We search 12 crystals of four elements for a bulk modulus of 118.63 GPa within 4.00 GPa, computing one candidate at a time with PBE in the unnamed plane-wave code.

We start from known values. The next table gives the mean nearest-neighbour distance of each candidate from earlier work.

```
candidate    structure  mean nearest-neighbour distance (Å)
Y2SiGeO7            Cm                                1.795
Zr2TiNiSi4          Pm                                2.506
YGaIn2N4            Cm                                2.088
AlCuSeS            R3m                                2.286
Ga4SbAs2P         Amm2                                2.464
In4SbAsP2          R3m                                2.633
Si6Ge2SnC3          Cm                                2.066
Zr4Ni3PdSn4      P-43m                                2.679
K4ZnBiAs           R3m                                3.051
Si2GePb3C6        P31m                                2.000
Ba4CdHgSn2        R-3m                                3.665
Ca2TiSnO6         Pmm2                                2.021
```

Among crystals of four elements, those with a larger mean nearest-neighbour distance mostly have a lower bulk modulus in earlier results, and this guides our choice.

1. For Si2GePb3C6, the first candidate, you obtain 127.71 GPa.
2. Since the value exceeds the target, YGaIn2N4 comes next, with a larger mean nearest-neighbour distance of 2.088 Å. It gives 121.94 GPa.

That matches the target of 118.63 GPa, and the search ends after two runs.